The aim is to find, among 8 crystals that contain carbon, a crystal whose heat capacity at 300 K is 21.2 J/(K·mol of atoms) to within 0.2 J/(K·mol of atoms). The heat capacity at 300 K was computed with PBEsol in VASP, one candidate at a time.

We list below the mean atomic mass of all candidates, which is known beforehand.

| candidate | mean atomic mass (u) |
|---|---|
| Y3SnC (Pm-3m) | 79 |
| Rb2PtC2 (P-3m1) | 78 |
| ScB2C2 (P4/mbm) | 18 |
| Y3PbC (Pm-3m) | 97 |
| NbSiC2 (P-4m2) | 36 |
| HfMoC2 (P-3m1) | 75 |
| Lu3PbC (Pm-3m) | 149 |
| Hf2TiC3 (P-3m1) | 73 |

In earlier results for crystals that contain carbon, the mean atomic mass and the heat capacity at 300 K mostly rise together, so that a higher mean atomic mass goes with a higher heat capacity at 300 K. We use this to pick candidates.

The first candidate is HfMoC2, whose heat capacity at 300 K comes out as 20.0 J/(K·mol of atoms). The value lies below the target. A crystal with a higher mean atomic mass is therefore next: Y3PbC, whose mean atomic mass is 97 u. It gives 23.3 J/(K·mol of atoms). The linear estimate based on the last two results is a mean atomic mass of about 83 u. We therefore calculated Y3SnC, whose mean atomic mass of 79 u is the closest among those left, and obtained 23.2 J/(K·mol of atoms). Too high a value calls for a lower mean atomic mass. The next candidate is Rb2PtC2, at 78 u, and it gives 21.2 J/(K·mol of atoms). That matches the target of 21.2 J/(K·mol of atoms), so this is the crystal sought, found after four runs.